Here the candidates are 11 crystals with the half-Heusler structure, and the target is a Young's modulus of 165.7 GPa within 6.0 GPa. We compute it with PBEsol in the unnamed code for one crystal at a time. Earlier calculations give the formation energy of each candidate, as listed in the table below.

| candidate | formation energy (eV/atom) |
|---|---|
| TiAlCu | −0.19 |
| ScNiSb | −0.95 |
| TaNiSi | −0.38 |
| InCuSn | −0.03 |
| YNiBi | −0.73 |
| InNiSb | −0.18 |
| ZnGaAu | −0.20 |
| NbNiSi | −0.43 |
| TiNiSi | −0.82 |
| PtRhSi | −0.83 |
| VNiSi | −0.36 |

What we know from crystals with the half-Heusler structure is that a higher formation energy tends to come with a lower Young's modulus. The choice of candidates follows from this. Starting with InNiSb, we find a Young's modulus of 99.4 GPa. As the value falls short of the target, the next candidate is chosen with a lower formation energy. This is NbNiSi (−0.43 eV/atom), which yields 204.9 GPa. Fitting a straight line to the last two results points to a formation energy of about −0.34 eV/atom. The nearest candidate left is VNiSi with −0.36 eV/atom, and we find 210.8 GPa. Here the trend breaks down: VNiSi ends up further from the target. We keep in mind that the formation energy is only a rough guide and continue. With the value too high, TiAlCu is chosen next for its higher formation energy of −0.19 eV/atom. The calculation returns 162.1 GPa. The search ends here, since this is the crystal we wanted.